We ask at which pressure the mean nearest-neighbour distance of GeO2 (rutile) reaches 1.8778 Å, within 0.0010 Å, and answer this with calculations using MACE-MPA-0 in MACE. Runs are available at 0, 4, 8, 12 and 16 GPa and at no other settings.

The first run, at 0 GPa, gives 1.8993 Å. The current result is too high, and pressure usually brings the atoms closer together. The next run therefore uses 4 GPa and yields 1.8921 Å. The linear estimate from the last two runs points to about 11.9 GPa. We run the nearest available setting, 12 GPa, and obtain 1.8782 Å. With this result inside the tolerance, the search concludes.